The band gap of 13 crystals of three elements is calculated one candidate at a time, with QSGW in VASP, until one reaches 4.220 eV within 0.200 eV. Structures were relaxed beforehand with r2SCAN.

Known mean atomic mass of the candidates:

```
candidate     structure  mean atomic mass (u)
Zr2CN4            P-3m1                  35.8
NbInPt     half-Heusler                 134.3
ZnGeO3              R-3                  37.2
YCuO2          P6_3/mmc                  46.1
TiZnO3              R-3                  32.2
LiInS2            I-42d                  46.5
Mg2SeS            P-4m2                  39.9
CaMoO4           I4_1/a                  33.3
MgAl2O4          spinel                  20.3
HfAl2Ru           F-43m                  83.4
LiGaS2            I-42d                  35.2
LiAlS2            I-42d                  24.5
ScPO4              Cmmm                  23.3
```

The choice is guided by earlier results for crystals of three elements: a higher mean atomic mass usually comes with a smaller band gap.

First candidate: MgAl2O4. Its band gap comes out as 9.486 eV.

This is too high, so the next candidate has a higher mean atomic mass: LiInS2, with 46.5 u. It gives 4.212 eV.

This is within the tolerance, and the search stops at this crystal after two runs.